Using SevenNet-l3i5 in SevenNet 0.13.0, we calculate the volume per atom of candidates from a set of 15 crystals of space group P6_3/mmc, one at a time, until one lies within 0.30 Å³ of 12.19 Å³. We already know the mean atomic mass of all candidates. Here it is:

| candidate | mean atomic mass (u) |
|---|---|
| Pd2Ge | 95 |
| TiFe2 | 53 |
| CoPdSi | 64 |
| ZnSn3 | 105 |
| YGaPt2 | 137 |
| Ti2InN | 56 |
| CoGe | 66 |
| BaZrO3 | 55 |
| InAg2 | 110 |
| HgBiO2 | 110 |
| TlCuO2 | 75 |
| Al | 27 |
| Ti2GeC | 45 |
| PdPtSi | 110 |
| SrMnO3 | 38 |

Within crystals of space group P6_3/mmc, earlier results link the two properties. Crystals with a higher mean atomic mass mostly have a larger volume per atom, and we pick the next candidate with this in mind.

First we calculate TiFe2 and get 12.56 Å³. Too high. We pick Ti2GeC, whose mean atomic mass is lower at 45 u, and obtain 13.45 Å³. The result for Ti2GeC breaks the rule of thumb, a reminder that the mean atomic mass is not the only factor. The search continues. To bring the result down, we choose SrMnO3, whose mean atomic mass of 38 u is lower. Its result is 12.28 Å³. With this result, the crystal we were after has been found.